# Finding a crystal with a given formation energy among crystals of space group P3m1 that contain oxygen

We search 10 crystals of space group P3m1 that contain oxygen for one with a formation energy of -3.43 eV/atom. A deviation of up to 0.09 eV/atom is accepted. Each candidate is calculated in turn with SevenNet-0 in SevenNet 0.13.0.

For each candidate, earlier calculations provide the mean nearest-neighbour distance. The table collects these values.

\begin{tabular}{lr}
\hline
candidate & mean nearest-neighbour distance (Å) \\
\hline
CaCdH2Cl2O2 & 1.770 \\
ZnCdO2 & 2.052 \\
MgZn3O4 & 1.999 \\
ScGa2InO6 & 2.037 \\
Zn5CuO6 & 1.995 \\
MgZnGeO3 & 2.019 \\
Ce2LuYO6 & 2.302 \\
MgCdSn2O4 & 2.162 \\
ScInO3 & 2.138 \\
LaGdO3 & 2.367 \\
\hline
\end{tabular}

We use a rule from earlier results for crystals of space group P3m1 that contain oxygen. In these crystals, the formation energy mostly falls as the mean nearest-neighbour distance rises. So a larger mean nearest-neighbour distance points to a lower formation energy.

The first candidate is MgCdSn2O4. Its formation energy comes out at -1.34 eV/atom. The value lies above the target. So the next candidate should have a larger mean nearest-neighbour distance. We take LaGdO3, whose mean nearest-neighbour distance is 2.367 Å. The result is -3.46 eV/atom. The result lies within the tolerance. So this is the crystal sought.